In this exercise I search 14 crystals that contain zirconium for an effective hole mass of 0.689 mₑ, within 0.070 mₑ, calculating one candidate at a time with PBE in Quantum ESPRESSO 7.5.

For each candidate, the minimum direct gap is known from earlier work, and I collect the values in the following table.

| candidate | structure | minimum direct gap (eV) |
|---|---|---|
| NaLaZr2O6 | I-42m | 3.750 |
| ZrHfPb2O6 | I4mm | 2.684 |
| Zr2HfSiO8 | I-4m2 | 4.395 |
| ZrSiO4 | I4_1/amd | 4.806 |
| ZrCoP | half-Heusler | 2.025 |
| ZrO2 | Pca2_1 | 3.982 |
| RbLaZr2O6 | Amm2 | 3.536 |
| ZrHfGe2O8 | I-4m2 | 4.140 |
| Ba2Zr2N3F3 | P-4m2 | 1.797 |
| Zr2SiN4 | I-42d | 1.577 |
| Zr3HfO8 | Immm | 3.639 |
| ZrSiO4 | I4_1/a | 4.277 |
| Zr2Pb3O7 | I4/mmm | 2.122 |
| ZrSnPb2O6 | P4mm | 2.531 |

Earlier results for crystals that contain zirconium show that those with a larger minimum direct gap mostly have a larger effective hole mass. I use this to choose the next candidate.

The first candidate is ZrO2, and its effective hole mass comes out as 1.924 mₑ.

Since the value is too high, I move to Zr3HfO8, whose minimum direct gap is smaller at 3.639 eV. The result is 2.046 mₑ.

The result for Zr3HfO8 moved away from the target, against the rule of thumb, so minimum direct gap is not all that counts. I continue the search. Since the value is too high, I move to ZrHfPb2O6, whose minimum direct gap is smaller at 2.684 eV. The result is 0.619 mₑ.

It matches the target of 0.689 mₑ within the tolerance, so this is the crystal I was looking for.